At which share of Ge replaced by Sn does the Debye temperature of Ge (diamond) reach 186.7 K, within 1.0 K? Calculations with PET-OMAD-S in UPET can answer this. Runs were possible at a fixed set of settings only. These were 0, 25, 50, 87.5 and 100 %.

The search begins at 25 %, with a result of 257.5 K.

That is too high. One run does not show which way to go, so we try 87.5 %. It gives 187.1 K. The target is reached, and the search ends after two runs.